Finding the biaxial strain in the (111) plane that gives FeSi (P2_13) a chosen maximum zone-centre phonon frequency without LO shift

The aim is to find the biaxial strain in the (111) plane that gives FeSi (P2_13) a maximum zone-centre phonon frequency without LO shift of 480.37 cm⁻¹, to within 1.00 cm⁻¹. Runs with PBEsol in GPAW 26.7.0 settle the question. Runs are available only at the following settings: -1, 0, +1 and +2 %.

The search starts at -1 %, which gives 494.20 cm⁻¹.

Since the first value, taken at one end of the available settings, was too high, the remaining candidates all lie on a single side. Next comes +1 %, and it gives 477.44 cm⁻¹.

The target sits between what -1 % and +1 % give, so the run at 0 % comes next and yields 480.81 cm⁻¹.

That is within the tolerance of the target, so the search ends after three runs in total.

An interpolation between the runs puts the point of exactly 480.37 cm⁻¹ at about +0.13 %.